The target is a volume per atom of 7.88 Å³ for SiO2 (rutile), within 0.02 Å³, and the setting to find is the biaxial strain in the (110) plane. The runs used PBEsol in VASP. We can only run the calculations at 0, +1, +2 and +3 %.

Run one, at +3 %: 8.27 Å³. The value so far is too high. Since stretching a crystal usually gives it more volume, the next run was +1 %, which gave 8.00 Å³.

The last two runs give a linear estimate of about +0.1 %. The next run is at 0 %, the nearest setting, and gives 7.87 Å³. That is close enough to 7.88 Å³, so no further runs are needed.